I search for the biaxial strain in the (010) plane that brings the density of Si3GeC6 (Cm) to 3.94 g/cm³ ± 0.01 g/cm³, calculating with r2SCAN in VASP. The settings I can compute are limited to -2.4, -1.2, 0, +1.2 and +2.4 %.

I start at 0 % and obtain 3.88 g/cm³.

The value so far is too low. Since stretching a crystal usually lowers its density, I moved to -1.2 %, which gives 3.94 g/cm³.

This meets the target within the tolerance, which ends the search after two runs.